The mean nearest-neighbour distance of Rb3Bi (Fm-3m) as a function of share of Rb replaced by K

For Rb3Bi (Fm-3m), the share of Rb replaced by K is sought at which the mean nearest-neighbour distance equals 3.77 Å within a tolerance of 0.01 Å. The mean nearest-neighbour distance is calculated with PBE using ABINIT 10.8.3. Calculations are available only at 0, 33.3, 66.7 and 100 %.

The first run, at 0 %, gives 3.96 Å.

A value that is too high at the very edge of the range leaves only one direction open. Accordingly, 33.3 % is tried next, with a result of 3.89 Å.

A linear estimate from the last two runs places the target at about 90 %. The run is made at 100 %, the nearest available setting, and gives 3.78 Å.

This is within the tolerance of the target, and the search ends here.

The runs described above are listed below in the order in which they were carried out.

```
share replaced (%)  mean nearest-neighbour distance (Å)
0                                                  3.96
33.3                                               3.89
100                                                3.78
```